Dependence of the band gap of PbTe (rock salt) on biaxial strain in the (001) plane

The question addressed here is at which biaxial strain in the (001) plane the band gap of PbTe (rock salt) comes to 1.388 eV within 0.005 eV. Calculations with GLLB-SC in GPAW provide the answer. The calculations start from structures that had already been relaxed with PBEsol. Runs can be carried out at 0, +0.5, +1 and +1.5 %, and at no other setting.

The search begins at 0 %, where the result is 1.351 eV.

The value from the first run, made at the end of the available range, is too low. The search accordingly moves to the settings that remain on one side, beginning with +1 %, which gives 1.417 eV.

A straight line through the last two runs reaches the target at about +0.56 %. The nearest available setting is +0.5 %, which gives 1.387 eV.

The target of 1.388 eV is thereby met within the tolerance, and the search ends after three runs.